## Setting biaxial strain in the (111) plane so that CoSi (CsCl type) has the wanted maximum zone-centre phonon frequency without LO shift

We look for the biaxial strain in the (111) plane that brings the maximum zone-centre phonon frequency without LO shift of CoSi (CsCl type) to 315 cm⁻¹, within 4 cm⁻¹, calculating each setting with PBE in VASP. We can only run the calculations at 0, +1.2, +2.4 and +3.6 %.

First setting: 0 %. Result: 265 cm⁻¹. The value from the first run, made at the extreme setting, is too low. With only one direction left, we take +2.4 % next. The result is 315 cm⁻¹. That result is close enough to the target of 315 cm⁻¹, and we stop after two runs.